The question was which of 10 crystals that contain selenium reaches a longitudinal speed of sound of 4.174 km/s within 0.040 km/s, and we answered it by calculating one candidate at a time with PBEsol in the unnamed code.

Earlier calculations give the mean nearest-neighbour distance of each candidate, listed below.

```
candidate                   mean nearest-neighbour distance (Å)
BaTiSe3 (cubic perovskite)                                2.700
Zn6Se5S (P31m)                                            2.389
Ba2ZrTiSe6 (Fm-3m)                                        2.723
PbSe (rock salt)                                          3.051
Lu4SeS3 (Pm-3m)                                           2.686
LiInSe2 (I4_1/amd)                                        2.687
LiSbSe2 (I4_1/amd)                                        2.805
Pb2SeS (P4/mmm)                                           3.002
Pb2SeS (P4/nmm)                                           2.956
MgZnSe2 (R3m)                                             2.480
```

In earlier results for crystals that contain selenium, the longitudinal speed of sound was mostly lower where the mean nearest-neighbour distance was larger. The search uses this as a guide. For MgZnSe2, the first candidate, the longitudinal speed of sound is 4.373 km/s. This is too high, so we turned to a crystal with a larger mean nearest-neighbour distance: Lu4SeS3, whose mean nearest-neighbour distance is 2.686 Å, gives 4.199 km/s. The target, 4.174 km/s, is thus matched within the tolerance, and the search ends with this crystal after two runs.